## Finding the pressure that gives ZnH6C2 (P2_1/c) a target minimum direct gap

We want to find the pressure at which ZnH6C2 (P2_1/c) has a minimum direct gap of 4.402 eV, to within 0.010 eV, using PBEsol+D3(BJ) in GPAW. These calculations start from structures that had already been relaxed with HSE06+D3. Because runs can only be done at 0, 1, 2 and 3 GPa, the question has to be settled at one of these settings.

The search begins at 2 GPa, where the value is 4.253 eV.
Because the result is too low and the trend is not yet known, a second calculation follows at 3 GPa, with 4.235 eV.
That was the wrong direction. Going back to the other side, at 0 GPa, gives 4.427 eV.
Since the results at 0 GPa and 2 GPa bracket the target, we try 1 GPa, which lies between them, and get 4.357 eV.
We have to stop here without a match. The settings 0 GPa and 1 GPa sit next to each other, and their results bracket the target of 4.402 eV, but both miss it by more than the tolerance allows. The better one is 0 GPa, at 4.427 eV, and a straight line between them crosses the target near 0.4 GPa.